Calculations with PBEsol in SIESTA 5.4.2, done one candidate at a time, are used to find which of 13 crystals that contain lead has a minimum direct gap of 2.26 eV within 0.09 eV. Below, the volume per atom of each candidate is given as found in earlier calculations.

```
candidate	volume per atom (Å³)
ZrTi2Pb3O9 (Pmm2)	13.275
Li8PbO6 (R-3)	9.517
MgPb2SeS2 (P-3m1)	24.252
Si3Pb2C5 (C2)	13.109
SiSnPb2P4 (I-4)	24.086
Pb2SeS (P-4m2)	37.724
Ca2HfPbO6 (P4/mmm)	14.180
SnPbO3 (Amm2)	14.172
HgSnPb4S6 (P-3m1)	24.766
MoSnPbO6 (P312)	14.538
Hf2SnPb3O9 (Cm)	14.083
Ta2PbO6 (P-31m)	14.443
Pb4TeSe3 (Imm2)	36.613
```

In earlier results for crystals that contain lead, crystals whose volume per atom is larger mostly had a smaller minimum direct gap. The search follows this rule within the family.

1. A first calculation, for Si3Pb2C5, yields 1.92 eV.
2. With the result too low, Li8PbO6 is chosen for its smaller volume per atom of 9.517 Å³. It returns 2.29 eV.

This is the crystal the search was looking for, found after two runs.